Search over biaxial strain in the (010) plane for TiTa2MoS8 (Pmm2): the density should come to 5.585 g/cm³ within 0.007 g/cm³. Calculations: r2SCAN+D3(BJ), VASP 6.6.1. The available settings are -0.5, 0, +0.5 and +1 %, and no runs can be made at other values.

The first run, at 0 %, gives 5.539 g/cm³.

The value so far is too low. Since stretching a crystal usually lowers its density, the next setting is -0.5 %, which gives 5.589 g/cm³.

This meets the target within the tolerance, and no further runs are needed.